### Dependence of the volume per atom of Li2ZrN2 (P-3m1) on the biaxial strain in the (0001) plane

Which biaxial strain in the (0001) plane brings the volume per atom of Li2ZrN2 (P-3m1) to 10.19 Å³, within 0.02 Å³, was established by successive PBEsol calculations with Quantum ESPRESSO 7.5. Only the settings -1.6, -0.8, 0, +0.8 and +1.6 % can be examined, as the runs are restricted to these values.

Starting at -1.6 %, the calculation gives 9.74 Å³. Because stretching a crystal usually gives it more volume, a result that is too low points to the side of the range where 0 % lies, and the run at that setting gave 9.97 Å³. From the last two runs, a linear estimate puts the target at roughly +1.53 %. The closest setting that can be used is +1.6 %, where the value is 10.20 Å³. This lies within the tolerance, and the search ended there.